Finding the biaxial strain in the (0001) plane that gives ZnCdO2 (P3m1) the right maximum zone-centre phonon frequency without LO shift

This search looks for the biaxial strain in the (0001) plane that brings the maximum zone-centre phonon frequency without LO shift of ZnCdO2 (P3m1) to 548.8 cm⁻¹, to within 2.0 cm⁻¹, using PBEsol in Quantum ESPRESSO 7.5. Runs are available at -2.4, -1.2, 0, +1.2 and +2.4 % and at no other settings.

Starting at 0 %, the calculation returns 536.4 cm⁻¹. The result lies below the target. To find out which way to go, a second run is made at +1.2 %, and it gives 524.9 cm⁻¹. Fitting a straight line to the last two points puts the target near -1.3 %. At -1.2 %, the nearest setting available, the result is 548.0 cm⁻¹. That is within the tolerance, so the search ends there, after three runs.